The question addressed is which biaxial strain in the (010) plane brings the strain normal to the plane of InPd2Sb (Pmma) to 2.59 %, within 0.30 %. Answers are obtained from PBE calculations carried out in VASP. Calculations are available only at the following settings: -2, -1, +1 and +2 %.

The initial setting is -1 %. This gives 1.27 %. The result up to this point is too low. Given that a crystal that is stretched in a plane usually gets thinner across it, the setting -2 % is examined next. It gives 2.53 %. This is within the tolerance around the target, and no further runs are needed. The search required two runs in total.